**Finding the strain along [001] under uniaxial stress that gives Mg2Si (antifluorite) the mean nearest-neighbour distance we want**

Which strain along [001] under uniaxial stress gives Mg2Si (antifluorite) a mean nearest-neighbour distance of 2.7540 Å, to within 0.0010 Å? We find out by calculating with LAK in VASP. The runs are limited to -1.5, 0, +1.5 and +3 %, and nothing in between.

Our first try is at +1.5 %, and it comes out at 2.7440 Å.

Right now we are too low. Here the physics helps: stretching a crystal usually moves its atoms apart. That points us to +3 %, which gives 2.7541 Å.

Close enough: the result sits within the tolerance, so the search ends here.

Reading between the runs, we'd reach exactly 2.7540 Å at about +2.99 %.